**Searching among lead-doped crystals that contain tin for a target substitution energy**

Which of 11 lead-doped crystals that contain tin has a substitution energy of 3.54 eV, within 0.09 eV, is settled here by calculating the candidates one after another with PBE in VASP. Values of the change in volume per atom, known from earlier calculations, are collected below for all candidates.

```
candidate   crystal structure                      defect  change in volume (%)
SiSnC2                    R3m  Pb-doped, cell of 28 atoms                 3.713
SiSn                     P3m1  Pb-doped, cell of 24 atoms                 0.661
Ni2CuSn                  Amm2  Pb-doped, cell of 32 atoms                 0.862
Ti2SnC               P6_3/mmc  Pb-doped, cell of 32 atoms                 0.583
Ba2TiSnO6               Fm-3m  Pb-doped, cell of 40 atoms                 1.399
FePt2MoSn2                R3m  Pb-doped, cell of 24 atoms                 4.619
MgCu4Sn                 F-43m  Pb-doped, cell of 24 atoms                 1.204
Si2GeSn                  P3m1  Pb-doped, cell of 36 atoms                 0.588
Au4SnBi                    R3  Pb-doped, cell of 24 atoms                -0.013
ZrSnTe                 P4/nmm  Pb-doped, cell of 24 atoms                 3.270
HfSnO4                 Pmn2_1  Pb-doped, cell of 24 atoms                 1.908
```

For lead-doped crystals that contain tin, earlier results indicate that a larger change in volume per atom usually comes with a higher substitution energy. The search uses this as a guide.

Starting with Pb-doped ZrSnTe, the calculation gives 2.22 eV. With the value too low, Pb-doped FePt2MoSn2 follows, having a larger change in volume per atom of 4.619 %. It gives 3.49 eV. The tolerance is satisfied, which identifies this crystal as the one the search was looking for.